Among 13 crystals of three elements, the aim is to find one with an effective hole mass of 0.421 mₑ, within 0.050 mₑ, by calculating the effective hole mass with LDA in GPAW for one candidate after another.

For each candidate, earlier calculations give the minimum direct gap shown in the table.

| candidate | minimum direct gap (eV) |
|---|---|
| Al3As2P (I-4m2) | 1.7 |
| MgPbS2 (R3m) | 1.6 |
| LiGaSe2 (I-42d) | 2.1 |
| CdPbS2 (P-4m2) | 1.2 |
| HfPdSi (half-Heusler) | 1.4 |
| Ge3SnO8 (C2/m) | 1.5 |
| Li2PtH4 (I4/mmm) | 2.2 |
| Ga3AlAs4 (I-42m) | 0.8 |
| Zn3BeS4 (P3m1) | 2.6 |
| Hf3Si3N8 (R3) | 2.7 |
| SbAsO4 (I4_1/a) | 2.3 |
| HfTiO4 (P-42_1m) | 2.5 |
| BeCd2Se3 (I-4m2) | 1.0 |

Since earlier results for crystals of three elements show a larger minimum direct gap mostly going with a larger effective hole mass, the candidates are chosen accordingly.

For Al3As2P, the first candidate, the result is 0.271 mₑ.

Too low a result calls for a larger minimum direct gap, and LiGaSe2, with 2.1 eV, gives 0.414 mₑ.

The crystal thus meets the target within the tolerance, and the search ended.